Tuning the density of ZnCdTe2 (P3m1) by pressure

This memo reports a search for the pressure at which ZnCdTe2 (P3m1) has a density of 6.5 g/cm³, to within 0.1 g/cm³. All runs use PBEsol in GPAW. Only the following settings can be checked: 0, 1.5, 3 and 6 GPa.

Starting at 0 GPa yields 5.8 g/cm³. At this stage the value is too low. Given that pressure raises the density, 1.5 GPa is the setting to try. It returns 6.0 g/cm³.

On a linear estimate the target lies at about 5.2 GPa. Running at the nearest available setting, 6 GPa, yields 6.5 g/cm³. With 6.5 g/cm³ at 6 GPa, the target is reached in three runs.